# Screening crystals that contain palladium by degree of spin polarisation near the Fermi level

This part records a search among 9 crystals that contain palladium for a degree of spin polarisation near the Fermi level of 17.34 %, within 2.00 %. Each candidate was calculated on its own with r2SCAN in GPAW. For reference, this table shows the mean nearest-neighbour distance of each candidate from earlier calculations.

| candidate | structure | mean nearest-neighbour distance (Å) |
|---|---|---|
| CoPd | CsCl type | 2.6147 |
| Mn2Pd5Pt | P4/mmm | 2.7675 |
| MnPd2Sb | Heusler | 2.7953 |
| FeCo2Pd | I4/mmm | 2.5938 |
| Co2Pd | CdI2 type | 2.4872 |
| MnPd2Sn | Heusler | 2.7722 |
| FeCo2Pd | C2/m | 2.5235 |
| FeCoPdPt | Pmmm | 2.6467 |
| Co5Pd | P-3m1 | 2.4857 |

The choice of candidates follows earlier results for crystals that contain palladium: there, those whose mean nearest-neighbour distance is larger mostly have a degree of spin polarisation near the Fermi level that is lower.

For the first candidate, Mn2Pd5Pt, I obtained 23.46 %. The result was above the target, so the next run was MnPd2Sb, with its larger mean nearest-neighbour distance of 2.7953 Å. It gave 8.22 %. A linear estimate from the last two results points to a mean nearest-neighbour distance of about 2.7787 Å. Among those left, MnPd2Sn with 2.7722 Å comes closest, and its result was 9.01 %. The search ended with no crystal found. From the rule I followed and the values collected so far, I expected the mean nearest-neighbour distance of the wanted crystal to fall between 2.7675 Å and 2.7722 Å. No candidate left untried has a mean nearest-neighbour distance in that interval. Of the crystals I did compute, Mn2Pd5Pt came closest, with 23.46 %.